My goal was a density of 5.66 g/cm³ for Al2In4PN5 (Cm), within 0.01 g/cm³, by adjusting the biaxial strain in the (001) plane. I did the calculations in VASP at the PBEsol level. The settings available to me are 0, +1.2, +2.4 and +3.6 %, and nothing in between.

The first calculation was at +1.2 %. It came out at 5.57 g/cm³.

The last result was too low, and since stretching a crystal usually lowers its density, 0 % was the sensible next setting. That run gave 5.66 g/cm³.

Close enough to the target, so I stopped here.